## A step-by-step screen of crystals that contain niobium for a wanted density of states near the Fermi level

This search asks which of 12 crystals that contain niobium reaches a density of states near the Fermi level of 1.21 states/eV per atom, with a tolerance of 0.02 states/eV per atom. The calculations use PBE in Quantum ESPRESSO and treat the candidates one by one. For each candidate we also know the mean nearest-neighbour distance from previous calculations. These values are collected in the following table.

| candidate | mean nearest-neighbour distance (Å) |
|---|---|
| NbRu2Mo (I4/mmm) | 2.7608 |
| Ta5NbPtIr (Pmm2) | 2.6517 |
| TiNbSi2 (Pmmm) | 2.6031 |
| ZrHfNbN3 (P3m1) | 2.2443 |
| TaNb2P3 (Immm) | 2.4973 |
| Ta2NbMoC4 (R3m) | 2.2169 |
| TiNbCN (P4/mmm) | 2.1879 |
| Zr2Ti2NbN5 (C2/m) | 2.1419 |
| NbW2CN2 (P-6m2) | 2.2024 |
| TiNbSiC (R3m) | 2.2901 |
| ZrHf2Nb2N5 (Imm2) | 2.2284 |
| SrNb2PbO6 (P4/mmm) | 2.1979 |

To choose among the candidates, we rely on earlier results for crystals that contain niobium. In those, a larger mean nearest-neighbour distance has mostly been accompanied by a higher density of states near the Fermi level. For ZrHf2Nb2N5, the first candidate, the result is 0.40 states/eV per atom. The result is too low. Following our rule, we turn to NbRu2Mo, which has a larger mean nearest-neighbour distance of 2.7608 Å, and obtain 1.21 states/eV per atom. That is close enough to 1.21 states/eV per atom, which makes this crystal the one we wanted. We needed two runs to find it.